**Screening crystals that contain vanadium for a chosen formation energy**

Among 10 crystals that contain vanadium, I searched for one with a formation energy within 0.08 eV/atom of -0.86 eV/atom, calculating the candidates one at a time with AM05 in SIESTA 5.4.2. Below, each candidate is listed with its known mean atomic mass.

```
candidate	structure	mean atomic mass (u)
VC	rock salt	31
Zr4V4ReW3	C2/m	109
HfTa2NbV2C4	Pm	78
V2MnCdO7	C2	35
LiVO2	R-3m	22
NbVZnCdO7	P1	39
ZrTi2V2N5	Immm	36
VMoH	Cm	49
VN	rock salt	32
VSn3O8	Immm	45
```

For crystals that contain vanadium, earlier results indicate that a higher mean atomic mass mostly goes with a higher formation energy, and I chose the candidates with this in mind.

1. I started with VMoH, which gives -0.16 eV/atom.
2. Too high, so I looked for a lower mean atomic mass and took VC (31 u). The result is -0.54 eV/atom.
3. That is too high, so I turned next to a crystal with a lower mean atomic mass: LiVO2, whose mean atomic mass is 22 u. It gives -2.30 eV/atom.

After three runs, the search ends without a match. From the results so far and the rule that guided the search, I expected the wanted crystal to have a mean atomic mass between 22 u and 31 u, but none of the untried candidates falls in that range. The closest result was that of VC, at -0.54 eV/atom.